At which biaxial strain in its plane does the minimum direct gap of BiSbTe3 (single layer) come to 1.165 eV, within 0.008 eV? This was determined from r2SCAN+D4 calculations performed in VASP. Runs are available at -3, -1.5, 0, +1.5 and +3 % and at no other settings.

The search started at 0 %, where the value obtained was 1.187 eV. With the value too high and only one run available, the direction was uncertain, so a second calculation was carried out at -3 %. It gave 1.296 eV. As the result moved the wrong way, the next point was chosen on the opposite side, at +1.5 %, where the value was 1.167 eV. The result is within the tolerance, and no further runs were needed. In total the search took three runs.